## Finding the biaxial strain in its plane that gives Hf3TiS8 (single layer) a target mean nearest-neighbour distance

Calculations with PBEsol in GPAW are used to find out at which biaxial strain in its plane the mean nearest-neighbour distance of Hf3TiS8 (single layer) equals 2.4828 Å, to within 0.0010 Å. The set of settings for which runs can be carried out is fixed to -2, -1, 0, +1 and +2 %.

Starting at +1 %, the calculation returns 2.4898 Å. The next setting follows from the fact that stretching a crystal usually moves its atoms apart. Since the value so far is too high, the run is made at -1 %, and the result is 2.4754 Å. A straight line through the last two runs reaches the target at about 0.0 %. The nearest available setting is 0 %, which gives 2.4825 Å. That is close enough to the target of 2.4828 Å, and the search stops after three runs.